### Choosing the strain along [001] under uniaxial stress that gives NiCuHg2 (P4/mmm) its target transverse strain

Find the strain along [001] under uniaxial stress that brings the transverse strain of NiCuHg2 (P4/mmm) to 0.8 % within 0.1 %. Calculations use PW91 in VASP. We may carry out runs at -1.6, -0.8, +0.8 and +1.6 % and at no intermediate or additional settings.

At -0.8 % the result is 0.4 %.

The current result is too low. Given that a crystal that is stretched in one direction usually shrinks across it, -1.6 % is the sensible next choice, and it yields 0.8 %.

That lies within the tolerance, and the search is complete after two runs.